We have 10 crystals of space group I4/mmm that contain oxygen, and we want the one whose minimum direct gap comes to 6.4 eV, give or take 0.2 eV. Each candidate gets its own GLLB-SC calculation in GPAW. We took the structures as relaxed with r2SCAN and did not relax them again.

Here is the mean atomic mass of each candidate, known before the search starts.

```
candidate,mean atomic mass (u)
CaO2,24.03
BaO2,56.44
Sr2ZrO4,47.21
K4Br2O,47.46
Zr2HfO6,50.77
Ba2GeO4,58.76
Ba2PbO4,77.98
KAgO,54.32
SiO2,20.03
Sr2SiO4,38.19
```

We can use a trend from earlier results: among crystals of space group I4/mmm that contain oxygen, when the mean atomic mass goes up, the minimum direct gap mostly goes down. So when the minimum direct gap should be smaller, we pick a candidate whose mean atomic mass is higher.

The first candidate is Ba2PbO4, which gives 3.3 eV. With the value below the target, Zr2HfO6 is tried next for its lower mean atomic mass of 50.77 u. The result is 6.4 eV. This is the one, so we stop the search here.